Using PBE in VASP 6.6.1, we search for the pressure that gives ZrO2 (fluorite) a static permittivity of 38.85, within 0.60. The settings available for the runs were 0, 2.5, 5, 7.5 and 10 GPa, and no others.

Starting with 0 GPa, we get 48.32. Our first run used the outermost setting there is, and the value it gave is too high. That leaves just one side to explore, so we move on to 2.5 GPa, which yields 44.40. A linear estimate from the last two runs puts the target near 6.0 GPa, so we run at 5 GPa, the closest setting available, and get 41.25. Drawing a straight line through the last two results, we expect the target at about 6.9 GPa. The nearest setting we can use is 7.5 GPa. It gives 38.65. That is close enough to the target of 38.85, and the search stops after four runs.